Which of 12 films with (10-11) faces has an ionisation energy of 6.14 eV, within 0.20 eV? The ionisation energy is calculated with HSE06 in the unnamed plane-wave code, one candidate at a time. The following table lists the mean nearest-neighbour distance of each candidate, taken from earlier calculations.

| candidate | crystal structure | film | mean nearest-neighbour distance (Å) |
|---|---|---|---|
| Hf2CN4(10-11) | P-3m1 | 5.7 Å | 1.70 |
| TiZnO3(10-11) | R-3 | 16.7 Å | 1.87 |
| SrMg2As2(10-11) | P-3m1 | 6.8 Å | 2.73 |
| Sc6TeO12(10-11) | R-3 | 11.8 Å | 1.95 |
| CaSnO3(10-11) | R-3 | 9.1 Å | 2.05 |
| ZrGe2O6(10-11) | P-31m | 12.4 Å | 1.86 |
| SrTa2O6(10-11) | P-31m | 10.4 Å | 1.97 |
| CoAs2O6(10-11) | P-31m | 12.1 Å | 1.82 |
| ZnGeO3(10-11) | R-3 | 8.2 Å | 1.81 |
| MgZn2N2(10-11) | P-3m1 | 5.1 Å | 2.07 |
| GeO2(10-11) | P3_121 | 3.4 Å | 1.85 |
| MgGeO3(10-11) | R-3 | 16.4 Å | 1.87 |

Since earlier results for films with (10-11) faces show that those with a larger mean nearest-neighbour distance mostly have a lower ionisation energy, the mean nearest-neighbour distance of each candidate offered a guide to where its ionisation energy would lie.

Starting with CoAs2O6(10-11), the calculation gives 8.42 eV.

The result lies above the target. The next candidate therefore has a larger mean nearest-neighbour distance: MgZn2N2(10-11), at 2.07 Å, which gives 4.19 eV.

The last two results, joined by a straight line, point to a mean nearest-neighbour distance of about 1.95 Å. Running Sc6TeO12(10-11) (1.95 Å), the nearest remaining, gives 7.19 eV.

A straight line through the last two results puts the target at a mean nearest-neighbour distance of about 1.99 Å. Of the candidates left, SrTa2O6(10-11) comes nearest (1.97 Å), and it gives 8.17 eV.

The result for SrTa2O6(10-11) moved away from the target, against the rule of thumb, so the mean nearest-neighbour distance is not all that counts. The search continues. With the value too high, a candidate with a larger mean nearest-neighbour distance follows. CaSnO3(10-11), whose mean nearest-neighbour distance is 2.05 Å, gives 6.03 eV.

The search ends here, as this crystal is the one that was looked for.